Finding the share of As replaced by P that gives CaAs3 (C2/m) the wanted density of states near the Fermi level

The goal is a density of states near the Fermi level of 0.096 states/eV per atom for CaAs3 (C2/m), with a tolerance of 0.004 states/eV per atom, and the setting we vary is the share of As replaced by P. Each run is a PBEsol calculation in VASP. Runs exist for 0, 16.7, 66.7, 83.3 and 100 %. Those are the only settings we can pick from.

We start at 0 % and get 0.162 states/eV per atom.
So the opening run was at the edge of the range, and it gave too high a value. There is no room to go further out, which means every remaining candidate is on one side. We take 16.7 % next and get 0.141 states/eV per atom.
A linear estimate from the last two points puts the target near 52 %. So we go to 66.7 %, the closest available setting, and get 0.113 states/eV per atom.
Using a straight line through the two latest runs, we'd expect the target at about 97 %. We run the nearest setting, 100 %, and get 0.079 states/eV per atom.
If we draw a straight line through the last two runs, it reaches the target at about 83 %. The nearest setting we can use is 83.3 %, and that gives 0.096 states/eV per atom.
So the result falls within the tolerance, and the search is finished after five runs.